## Target c-axis phonon-limited resistivity at 300 K for WC (WC type): scan of strain along [0001] under uniaxial stress

Which strain along [0001] under uniaxial stress gives WC (WC type) a c-axis phonon-limited resistivity at 300 K of 14.25 μΩ cm within 0.30 μΩ cm? Runs with r2SCAN in the unnamed code answer this. Calculations can be run at -2.4, -1.2, 0, +1.2 and +2.4 % and at no other settings.

Starting at 0 %, the result is 12.65 μΩ cm.

Too low, direction unknown from one run. Second run at +2.4 % gives 9.74 μΩ cm.

A straight line through the last two results points to about -1.3 %. The nearest setting, -1.2 %, gives 14.11 μΩ cm.

The search is complete after three runs, as this result lies within tolerance.